The question is at which biaxial strain in the (0001) plane the mean nearest-neighbour distance of GaInAs2 (R3m) reaches 2.494 Å, within 0.001 Å. Calculations with PET-OMAD-S in UPET 0.3.1 answer it. Each run must use one of the settings -1.5, -1, -0.5 and 0 %.

Run one is at 0 %. It gives 2.502 Å.

It is known that stretching a crystal usually moves its atoms apart. The value reached so far is too high. The next run therefore uses −1 %. Its result is 2.494 Å.

The result matches the target of 2.494 Å within the tolerance. The search stops after two runs.